**Search among crystals of space group R3m for a wanted formation energy**

The task was to find which of 11 crystals of space group R3m had a formation energy of -0.955 eV/atom, within 0.040 eV/atom. The formation energy was calculated with SCAN+rVV10 in VASP for one candidate at a time.

The volume per atom of each candidate was already known from earlier calculations and is listed below.

```
candidate   volume per atom (Å³)
ScInSeS                   24.285
CdSnPb2Se4                26.776
InBiTe3                   32.845
MgGaInO4                  11.532
YInSeS                    27.404
MgGaInS4                  21.329
InBiSe3                   27.155
MgCd3Se2S2                25.992
InBiS3                    24.004
MgGaInSe4                 25.418
MgHg3Se2S2                26.318
```

We used a trend seen in earlier results for crystals of space group R3m: a larger volume per atom mostly went with a higher formation energy.

The calculation for the first candidate, MgHg3Se2S2, gave -0.522 eV/atom.

Since the value was too high, the next candidate had a smaller volume per atom. This was MgGaInS4, with a volume per atom of 21.329 Å³, and it gave -0.957 eV/atom.

With this result close enough to -0.955 eV/atom, the search among the crystals was complete.